Screening crystals of four elements by Young's modulus

We search 11 crystals of four elements for a Young's modulus of 65.2 GPa, within 7.0 GPa, using PET-OMat-S calculations in UPET 0.3.1, one candidate after another.

For each candidate, the volume per atom was obtained in earlier calculations. The values are collected here.

| candidate | structure | volume per atom (Å³) |
|---|---|---|
| Si3Ge5Pb3C | P3m1 | 24.95 |
| Mg4SnTeSe4 | R3m | 23.35 |
| ZnAg2SiTe4 | I-4 | 30.72 |
| NbVCrN3 | P-62m | 10.07 |
| FeCo3Ni3Pd2 | P31m | 11.90 |
| HfIn2GeO7 | Cm | 14.54 |
| TaVTe4Se4 | P2 | 25.65 |
| K2MgCrF6 | I4/mmm | 14.41 |
| TiNbSiGe | Pmmn | 16.04 |
| TaNbAl12W2 | Pmmm | 15.59 |
| Ca3Ag3AsP2 | P-62c | 20.75 |

To pick the next candidate, we use a trend seen in earlier results for crystals of four elements: a larger volume per atom mostly comes with a lower Young's modulus.

As a first candidate, FeCo3Ni3Pd2 gives 235.3 GPa. That is too high, so the next candidate should have a larger volume per atom: Si3Ge5Pb3C, with 24.95 Å³. It gives 68.2 GPa. Here the search ends, since this is the crystal we wanted.